Finding the strain along [110] under uniaxial stress that gives Ba2SnO4 (I4/mmm) a chosen maximum zone-centre phonon frequency without LO shift

The goal is to find the strain along [110] under uniaxial stress that gives Ba2SnO4 (I4/mmm) a maximum zone-centre phonon frequency without LO shift of 623 cm⁻¹, within 2 cm⁻¹. Calculations with r2SCAN in the unnamed code are used for this. We were limited to runs at -1, 0, +1 and +2 %.

The first run, at +2 %, gives 581 cm⁻¹. The first result, taken at the outermost setting, was under the target. The search can only move one way from there, so 0 % followed, giving 605 cm⁻¹. Following a straight line through the last two points, the target lies near -1.5 %. The next run is therefore at -1 %. It gives 623 cm⁻¹. This is within the tolerance. The search is complete.